## Selecting one of the crystals of space group P3m1 by its maximum zone-centre phonon frequency without LO shift

The question is which of the 13 crystals of space group P3m1 reaches a maximum zone-centre phonon frequency without LO shift of 273.69 cm⁻¹ within 20.00 cm⁻¹. Each candidate gets its own calculation with PET-OMat-S in UPET 0.3.1.

The table below gives the volume per atom of each candidate, taken from earlier calculations.

| candidate | volume per atom (Å³) |
|---|---|
| BSbP2 | 19.0 |
| Zn4TeSeS2 | 23.3 |
| Ga3BiSbP | 28.1 |
| AlGa2N3 | 11.4 |
| InAgAuPd | 18.7 |
| Ga4In2As3N3 | 17.8 |
| Hg5PbS6 | 28.4 |
| ZrHfNbN3 | 11.6 |
| AlGa2PN2 | 14.3 |
| NiPdBiSb | 20.4 |
| Ta3Mo3C4 | 12.3 |
| Mg2Zn4SeS5 | 21.7 |
| CdCu2O3 | 13.2 |

The candidates are crystals of space group P3m1. In earlier results for such crystals, a larger volume per atom mostly went with a lower maximum zone-centre phonon frequency without LO shift. This rule guides the search. The search starts with ZrHfNbN3, whose maximum zone-centre phonon frequency without LO shift is 519.88 cm⁻¹. The result is above the target, so a crystal with a larger volume per atom comes next. This is BSbP2, with 19.0 Å³. Its result is 635.27 cm⁻¹. The result for BSbP2 moved away from the target, against the rule of thumb. So the volume per atom is not all that counts. The search goes on. A larger volume per atom is sought next because the value is too high, and Hg5PbS6, with a volume per atom of 28.4 Å³, gives 261.21 cm⁻¹. This is the crystal sought. The search took three runs.